The aim of this part of the work was to locate the biaxial strain in the (111) plane for which the density of Li2O (antifluorite) equals 2.047 g/cm³ within a tolerance of 0.005 g/cm³. The calculations were carried out with PBEsol in VASP. Since runs are possible only at -1.6, -0.8, 0, +0.8 and +1.6 %, the answer is restricted to these values.

An initial calculation at -0.8 % yields 2.083 g/cm³. It is known that stretching a crystal usually lowers its density. As the current result was too high, this pointed to 0 % as the next setting, and the run there gave 2.058 g/cm³.

Although the change went the right way, it was too small, and the next calculation was therefore made further on, at +1.6 %. It yields 2.011 g/cm³. Because the values at 0 % and +1.6 % lie on either side of the target, the following run was placed at +0.8 %, in between, and gives 2.035 g/cm³. The target of 2.047 g/cm³ falls between the results obtained at 0 % and +0.8 %, which are neighbours among the available settings. Neither result is within the tolerance, however, and the search therefore found no setting. The closest is 0 %, which gave 2.058 g/cm³, while linear interpolation puts the crossing at about +0.38 %.